### How the biaxial strain in the (100) plane controls the mean nearest-neighbour distance of LaLuAl2O6 (I-42m)

For LaLuAl2O6 (I-42m), where does the mean nearest-neighbour distance hit 1.986 Å, to within 0.003 Å, as we vary the biaxial strain in the (100) plane? We find out with PET-OMat-S in UPET 0.3.1. Now, runs can be done at -2.4, -1.2, 0, +1.2 and +2.4 %, but not at any other setting.

We start at 0 %, which gives 2.002 Å. The value so far is too high, and since stretching a crystal usually moves its atoms apart, the next setting to try is -2.4 %, which gives 1.969 Å. Drawing a straight line through the last two points puts the target near -1.2 %, so we go to -1.2 %, the closest available setting, and get 1.985 Å. That is within the tolerance of the target, so the search stops here.

Below, the runs we just went through are gathered into a single table, kept in the order they were done.

\begin{tabular}{lr}
\hline
strain (\%) & mean nearest-neighbour distance (Å) \\
\hline
0 & 2.002 \\
-2.4 & 1.969 \\
-1.2 & 1.985 \\
\hline
\end{tabular}